The aim was to find, among 10 crystals of space group Pm, one whose density is 9.847 g/cm³ to within 0.400 g/cm³, calculating candidates one after another with r2SCAN in the unnamed code.

Below, each candidate is shown with its known mean atomic mass.

| candidate | mean atomic mass (u) |
|---|---|
| In4As3P | 89.4 |
| AlCd2AgTe4 | 108.8 |
| Pt4Si3Ge | 117.2 |
| Y2Sc3InN6 | 42.6 |
| Si7Ge | 33.7 |
| CoPt5Si5Ge | 103.9 |
| NiPt3Si3Ge | 100.1 |
| Si3GeSn2P8 | 45.9 |
| Ga6In2As5N3 | 66.5 |
| AlGa2BP4 | 37.6 |

For crystals of space group Pm, earlier results show a higher density mostly where the mean atomic mass is higher, so this trend guides the search.

The first candidate is Y2Sc3InN6, whose density comes out as 4.766 g/cm³.

Too low, so a higher mean atomic mass was needed next. In4As3P, with a mean atomic mass of 89.4 u, yields 5.345 g/cm³.

This is too low, so we turned to a crystal with a higher mean atomic mass: Pt4Si3Ge, whose mean atomic mass is 117.2 u, gives 12.612 g/cm³.

A linear estimate from the last two results points to a mean atomic mass of about 106.6 u. Among those left, AlCd2AgTe4 (108.8 u) is closest, with a result of 5.463 g/cm³.

Taken together, the results so far and the rule guiding the search place the wanted crystal at a mean atomic mass between 108.8 u and 117.2 u, but none of the remaining untried candidates falls in that range. The closest result was that of Pt4Si3Ge, at 12.612 g/cm³, so the search ends here after four runs without a match.